To find, among 13 crystals that contain germanium, the one with a Debye temperature of 578.1 K, within 20.0 K, I calculated the candidates one by one using PBEsol in the unnamed code. The table below lists the volume per atom of each candidate, taken from earlier calculations.

| candidate | structure | volume per atom (Å³) |
|---|---|---|
| SiGeSn2O8 | C2 | 16.1 |
| GeSnO4 | Cmmm | 10.8 |
| PdRuGe | half-Heusler | 15.6 |
| ReGe2 | I4/mmm | 14.7 |
| Ga4GeSb2Se | I-42m | 26.1 |
| ZrGeO4 | I4_1/amd | 11.7 |
| Ge3SnSe2S6 | P1 | 25.5 |
| SrPdGe3 | I4mm | 20.2 |
| Si3Ge3N8 | C2 | 10.4 |
| Mg2Ge | antifluorite | 21.5 |
| WMoSiGe | Pmm2 | 15.1 |
| SiGe2Sn | Pmm2 | 24.8 |
| Si2GeN4 | Pm | 11.1 |

Since earlier results for crystals that contain germanium show that a larger volume per atom mostly comes with a lower Debye temperature, I let this guide the choice.

1. For Si2GeN4, the first one I calculated, the result was 760.4 K.
2. Being too high, the result pointed to a crystal with a larger volume per atom. That was SiGeSn2O8, at 16.1 Å³, with a result of 234.6 K.
3. The last two results, joined by a straight line, point to a volume per atom of about 12.8 Å³. Among the remaining crystals ZrGeO4 is closest, with 11.7 Å³, and it gave 581.4 K.

This is therefore the crystal the search was meant to find, reached after three runs.